Finding the biaxial strain in the (0001) plane at which Ge3Sn (P6_3mc) reaches a target volume per atom

The task is to bring the volume per atom of Ge3Sn (P6_3mc) to 26.71 Å³, within 0.04 Å³, by changing the biaxial strain in the (0001) plane. Each run is a MACE-MPA-0 calculation in MACE 0.3.16. The available settings are -1, -0.5, 0, +0.5 and +1 %. Runs at any other setting are not possible.

Our first calculation is at 0 %. It yields 26.34 Å³. The last run gives a value that is too low. The next setting follows from the fact that stretching a crystal usually gives it more volume. It is +0.5 %, and it gives 26.53 Å³.

By a straight line through the last two runs, the target lies near +0.97 %. The nearest setting is +1 %. It yields 26.72 Å³. This meets the target. The search is over after three runs.